Task: find the pressure at which SrTi2PbO6 (I-42m) has a minimum direct gap of 1.926 eV, give or take 0.007 eV. Each run uses PBEsol in VASP. Runs are only possible at 0, 4, 8, 12 and 16 GPa.

To begin, we take 16 GPa. This yields 1.834 eV. The first setting was the outermost one available. Its value was too low. So the remaining choices all lie on one side. We try 8 GPa next and obtain 1.930 eV. The target is met at 8 GPa, with 1.930 eV. In total we needed two runs. To hit 1.926 eV exactly, one would need about 8.33 GPa, by interpolation between the runs.